**Finding the pressure that gives TaPb2BiO6 (P4/mmm) a target lattice parameter a**

Calculations with SevenNet-0 in SevenNet 0.13.0 are used to find out at which pressure the lattice parameter a of TaPb2BiO6 (P4/mmm) equals 4.214 Å, to within 0.006 Å. The set of settings for which runs can be carried out is fixed to 0, 3, 6 and 9 GPa.

A first run is made at 0 GPa. It gives 4.264 Å. Because pressure usually shortens the lattice parameters, and the value so far is too high, the workflow moves to 6 GPa. This run gives 4.197 Å. The runs at 0 GPa and 6 GPa bracket the target. A run at 3 GPa, which lies between them, gives 4.229 Å. The search ends without a setting inside the tolerance. Between 3 GPa and 6 GPa, two adjacent settings, the result passes through 4.214 Å, yet neither run is close enough. The nearer one is 3 GPa, giving 4.229 Å, and a linear estimate puts the target at roughly 4.4 GPa.